## Matching of a target elastic constant C12 within a set of crystals that contain lanthanum

An elastic constant C12 of 87.43 GPa, within 4.00 GPa, is sought among 12 crystals that contain lanthanum. For this purpose, the candidates are calculated individually with MACE 0.3.16 at the MACE-MPA-0 level. The formation energy of each candidate, known from earlier calculations, is listed in the following table.

```
candidate            formation energy (eV/atom)
RbLaRu2O6 (P4/mmm)                      -1.8104
NaLaPb2O6 (P4/mmm)                      -1.6878
LaSc2AlO6 (R32)                         -3.3308
NaLaBi (I4/mmm)                         -0.4954
LaScCO (R3m)                            -1.6727
LaGa2FePt (I-4m2)                       -0.5989
La2Al8Fe (P4/mmm)                       -0.3028
LaLuBiAs (R3m)                          -1.1817
LaYSe3 (P3m1)                           -1.8615
LaInCu2Te2O2 (P4mm)                     -1.2779
LaHf2TaO8 (I-4)                         -3.4694
LiLaCu4Ge4 (P4mm)                       -0.2834
```

In earlier results for crystals that contain lanthanum, the formation energy and the elastic constant C12 mostly change in opposite directions. This relation, limited to crystals that contain lanthanum, served as a guide in the search. Starting with LaGa2FePt, a value of 41.75 GPa is obtained. With the result below the target, LaYSe3 is selected next for its lower formation energy of -1.8615 eV/atom. This yields 53.65 GPa. Since the value is too low, the search moves to a lower formation energy. For LaSc2AlO6, with -3.3308 eV/atom, 137.00 GPa is obtained. The search was concluded without a match. The formation energy required to reach 87.43 GPa was estimated from the preceding results and the guiding rule to lie between -3.3308 eV/atom and -1.8615 eV/atom, but none of the untried candidates has a value in that range. The nearest value, 53.65 GPa, was found for LaYSe3.